Calculations with MACE-MPA-0 in MACE 0.3.16 serve to determine the pressure at which InCoNi (P6_3/mmc) reaches a volume per atom of 12.936 Å³, within 0.060 Å³. The accessible settings are limited to 0, 4, 8, 12 and 16 GPa, and no intermediate values can be run.

The search starts at 0 GPa, which gives 14.090 Å³.

Because pressure lowers the volume per atom, a value that is too high indicates which side to search next. The choice is 4 GPa, giving 13.726 Å³.

Next, a linear estimate through the last two runs gives about 12.7 GPa, so the run is made at 12 GPa, the nearest available. It gives 13.141 Å³.

From a linear estimate through the last two runs, the target lies near 14.8 GPa. The run at 16 GPa, the closest available, gives 12.895 Å³.

This meets the target of 12.936 Å³ within the tolerance, and no further runs are needed after four runs.